Choosing one of the crystals of two elements by its elastic constant C11

Among 13 crystals of two elements, I searched for the one whose elastic constant C11 is 245.2 GPa, with a tolerance of 20.0 GPa. I calculated the elastic constant C11 for each candidate in turn using r2SCAN in VASP 6.6.1. For each candidate, the volume per atom is known from earlier calculations, as shown in the following table.

| candidate | structure | volume per atom (Å³) |
|---|---|---|
| BN | wurtzite | 5.913 |
| WSe3 | ReO3 type | 29.519 |
| Bi2O3 | P-3m1 | 15.363 |
| WO | Pm-3m | 11.720 |
| MgAg | CsCl type | 17.962 |
| InAu2 | I4/mmm | 19.405 |
| CaNi2 | cubic Laves | 15.055 |
| OsSi | P2_13 | 13.521 |
| RuSn2 | I4/mcm | 19.537 |
| HfO2 | P4_2/mnm | 12.383 |
| NbRu | P4/mmm | 15.779 |
| SiC | zinc blende | 10.326 |
| PtP2 | Pa-3 | 15.616 |

Since earlier results for crystals of two elements show that a larger volume per atom mostly means a lower elastic constant C11, I used the volume per atom to decide where to look next.

1. The search started with WSe3, whose elastic constant C11 turned out to be 178.0 GPa.
2. This was too low, so I chose a crystal with a smaller volume per atom next: RuSn2, whose volume per atom is 19.537 Å³. It gave 233.1 GPa.

I took this crystal as the answer, having made two runs.